### Which of the crystals of space group P3m1 that contain selenium has the band gap we are after?

Here we search for a band gap of 1.5 eV, within 0.1 eV, among 9 crystals of space group P3m1 that contain selenium. Candidates are calculated one at a time with LDA in Quantum ESPRESSO. The table below lists the formation energy for each candidate, taken from earlier calculations.

```
candidate	formation energy (eV/atom)
Zn3CdTe2Se2	-0.4362
Hg8Te4Se3S	-0.1188
TaWSeS3	-1.0182
YAgSe2	-1.1948
InCoTeSe	-0.2026
Al4Se3S	-0.7419
CaZnSeS	-1.2313
CdPbSe2	-0.3585
HgPbSeS	-0.2154
```

Earlier results tell us something useful here: among crystals of space group P3m1 that contain selenium, the band gap is mostly smaller when the formation energy is higher. The choice of candidates follows this trend. The first candidate is Hg8Te4Se3S, and its band gap comes out as 0.0 eV. Since we are below the target, we move to a lower formation energy and try TaWSeS3, with a formation energy of −1.0182 eV/atom. This gives 0.0 eV. The result is below the target. We therefore pick a crystal with a lower formation energy, CaZnSeS (−1.2313 eV/atom), and get 1.8 eV. Fitting a straight line through the last two results, the target lies near a formation energy of −1.1958 eV/atom. So we try YAgSe2, with a formation energy of −1.1948 eV/atom, and obtain 1.5 eV. The calculation for YAgSe2 gives 1.5 eV, which meets the target. We needed four runs.